The search covers 11 crystals that contain silicon, looking for a shear modulus of 104 GPa within 5 GPa. I calculated the shear modulus for one candidate at a time, with PBEsol in the unnamed code.

Earlier calculations give the volume per atom for every candidate, listed here:

| candidate | structure | volume per atom (Å³) |
|---|---|---|
| TiSi2GeO8 | C2 | 16.53 |
| Nb2CuSi2 | Immm | 14.32 |
| HfSiN2O | Cc | 15.10 |
| MgZnSiS4 | Imma | 18.53 |
| Si4PbC5 | I-4m2 | 11.63 |
| VMoSi2Ge2 | Aem2 | 13.73 |
| HfSi4C5 | I-4 | 11.28 |
| Ir3Si | Cu3Au type | 13.63 |
| PdPtSi2 | P2_1/m | 14.72 |
| Nb4Si2CN | P-3m1 | 13.54 |
| HfPdRuSi2 | I-4m2 | 15.11 |

Among crystals that contain silicon, a larger volume per atom has mostly gone with a lower shear modulus in earlier results. I used that to guide the choice. I started with TiSi2GeO8, which gives 23 GPa. The value is too low. Going to a smaller volume per atom leads to Nb4Si2CN at 13.54 Å³, which gives 104 GPa. That is close enough to 104 GPa, so the search stops with this crystal.